A target shear modulus among crystals that contain antimony

This workflow searches 12 crystals that contain antimony for one whose shear modulus equals 59.1 GPa to within 1.0 GPa, calculating candidates one after another with PBEsol in the unnamed code.

As a starting point, the workflow draws on earlier calculations of the formation energy, listed here for every candidate.

| candidate | structure | formation energy (eV/atom) |
|---|---|---|
| ZnSnSbP | Cc | -0.08 |
| ZnSiSb2 | I-42d | 0.05 |
| GaIn6Sb7 | R3 | -0.08 |
| In4SbP3 | P-43m | -0.13 |
| Zn2Sn2Sb3P | C2 | -0.04 |
| In4Sb3P | P-43m | -0.07 |
| GaIn5Sb6 | P3m1 | -0.05 |
| LiScRhSb | F-43m | -0.89 |
| Zn2Sn2SbP3 | C2 | -0.12 |
| LiLuRhSb | F-43m | -0.84 |
| Li9SbAs2 | Immm | -0.68 |
| In6SbAsP4 | C222 | -0.16 |

The choice is guided by earlier results for crystals that contain antimony, where the shear modulus is mostly lower when the formation energy is higher.

The first calculation, for Zn2Sn2Sb3P, yields 26.7 GPa. With the last result too low, LiLuRhSb is chosen next for its lower formation energy of -0.84 eV/atom. Its calculation gives 58.5 GPa. This crystal satisfies the target within the tolerance, which ends the search after two runs.